PBEsol calculations in VASP 6.6.1 are used to find the pressure at which CsInO2 (P6_3/mmc) has a birefringence of -0.0498, to within 0.0010. Calculations can be done at 0, 4, 8 and 16 GPa only.

At 0 GPa the calculation gives -0.0723.
The first run used a setting at one end of the available range, and its value came out too low. Only settings on one side remain, so the next run uses 8 GPa. It gives -0.0573.
Right direction, not far enough. Next at 16 GPa: -0.0493.
This meets the target within the tolerance, and no further runs are needed.
Between the runs, an interpolation puts exactly -0.0498 at about 15.50 GPa.